The aim is a mean nearest-neighbour distance of 2.4638 Å for Al2SbP (R3m), within 0.0005 Å, and the setting to vary is the shear strain between [1-100] and [11-20]. Each run is a PBE calculation in VASP. For this question I work with the settings 0, +1.2, +2.4 and +3.6 % only, because those are the ones at which a run can be done.

Starting at +3.6 %, I find 2.4599 Å.
Since the first run sat at the edge of the range and fell short, I can only move in one direction. I take +1.2 % and obtain 2.4653 Å.
If the value changed linearly, the target would be reached at about +1.9 %. The closest available setting is +2.4 %. It gives 2.4626 Å.
I cannot reach 2.4638 Å with the settings available. The neighbours +1.2 % and +2.4 % bracket it without either being within the tolerance. My best choice is +2.4 %, with 2.4626 Å, and a straight line between the two results suggests about +1.9 %.